Target minimum direct gap: a search among crystals of space group R3 that contain nitrogen

Which of these 12 crystals of space group R3 that contain nitrogen has a minimum direct gap of 2.3 eV, to within 0.1 eV? We find out by calculating candidates one after another with HSE06@PBE in GPAW. Structural relaxation was done separately and earlier, with PBE.

For reference, the known values of mean atomic mass are:

```
candidate  mean atomic mass (u)
Ge3Sn3N8                  49.01
AlGa5N6                   38.30
Hf3Si3N8                  52.27
Ga5InN6                   45.62
AlB5N6                    13.76
Al5GaN6                   24.06
AlGa2N3                   34.74
Zr3Sn3N8                  52.99
AlIn5N6                   57.09
Al5InN6                   27.81
Zr3Si3N8                  33.57
Si3Ge3N8                  29.59
```

For crystals of space group R3 that contain nitrogen, earlier results point to a trend: as the mean atomic mass goes up, the minimum direct gap mostly goes down. So a higher mean atomic mass suggests a smaller minimum direct gap, and we pick accordingly.

Our first run is on Zr3Si3N8, which gives 3.8 eV. Too high. Next is Ga5InN6, whose mean atomic mass is higher at 45.62 u, and it gives 2.3 eV. That matches the target of 2.3 eV, and the search ends with this crystal.